At which pressure does the maximum zone-centre phonon frequency without LO shift of SiC (P6_3mc) come to 921.5 cm⁻¹ within 3.0 cm⁻¹? This was determined from a series of PBE calculations performed with Quantum ESPRESSO. Runs are available at 0, 5, 10 and 15 GPa and at no other settings.

The first run, at 0 GPa, gives 898.2 cm⁻¹. An undershoot at the very first run, which used the outermost setting, leaves a single direction open. Moving one step in that direction, to 10 GPa, gives 940.9 cm⁻¹. The last two values, joined by a straight line, point to about 5.5 GPa. Since 5 GPa is the closest available setting, it was used next and gives 920.2 cm⁻¹. With the target of 921.5 cm⁻¹ now matched within the tolerance, the search ends after three runs.